A surface energy of 1.78 J/m², within 0.10 J/m², is sought among 15 films with (010) faces. Candidates are calculated one after another with PET-OMAD-S+D3(BJ) in UPET 0.3.1. The mean nearest-neighbour distance of every candidate is known from earlier calculations. It is listed in the following table.

| candidate | crystal structure | film | mean nearest-neighbour distance (Å) |
|---|---|---|---|
| Bi3SbTe4Se2(010) | Cm | 8.6 Å | 2.80 |
| Al3In2As4P(010) | Imm2 | 8.2 Å | 2.45 |
| ZrO2(010) | P2_1/c | 7.9 Å | 2.01 |
| Sb4Te3Se3(010) | C2/m | 6.2 Å | 2.75 |
| InAlN2(010) | Pna2_1 | 10.0 Å | 1.91 |
| Lu2Sc3N5(010) | Immm | 6.9 Å | 2.22 |
| ZnCdHgS3(010) | Imm2 | 4.0 Å | 2.35 |
| ZnGeN2(010) | P2_1/c | 6.4 Å | 1.84 |
| Sc3InN4(010) | C2/m | 6.4 Å | 2.08 |
| SnSiO4(010) | Cmmm | 6.4 Å | 1.84 |
| Ta3N5(010) | Cmcm | 10.2 Å | 1.95 |
| Si2N2O(010) | Cmc2_1 | 5.5 Å | 1.64 |
| GaIn2AsP2(010) | Imm2 | 8.2 Å | 2.46 |
| ZnCdF4(010) | Cmmm | 14.0 Å | 2.06 |
| Mg3ZnO4(010) | C2/m | 6.0 Å | 2.00 |

Among films with (010) faces, a larger mean nearest-neighbour distance mostly goes with a lower surface energy, according to earlier results. The search made use of this. The first candidate is Sb4Te3Se3(010). Its surface energy is 0.76 J/m². The result is too low. The next crystal, ZnCdHgS3(010), has a smaller mean nearest-neighbour distance of 2.35 Å. It yields 0.53 J/m². For ZnCdHgS3(010), the value went the wrong way. So the mean nearest-neighbour distance alone does not decide the result. The search goes on. Since the value was below the target, the search moved to a smaller mean nearest-neighbour distance with ZnGeN2(010), at 1.84 Å, which gave 1.71 J/m². This is the crystal that was looked for. No further crystals were checked.